### Finding the biaxial strain in the (0001) plane at which BaHfN2 (R3m) reaches a chosen in-plane stress

This part asks at which biaxial strain in the (0001) plane the in-plane stress of BaHfN2 (R3m) comes to -2.59 GPa, with a tolerance of 0.50 GPa. To answer this, calculations were run with LDA in SIESTA 5.4.2. Only a fixed set of settings is available for the runs, namely -2.4, -1.2, +1.2 and +2.4 %.

Starting at +2.4 %, the calculated value is 4.57 GPa. Because more stretching needs more tensile stress, and the value at this point is too high, it makes sense to move to +1.2 %. This run gave 2.40 GPa.

Following a straight line through the last two points, the target should be reached at about -1.6 %. At -1.2 %, the closest setting available, the result is -2.63 GPa. This meets the target: at -1.2 %, the value is -2.63 GPa, after three runs in total.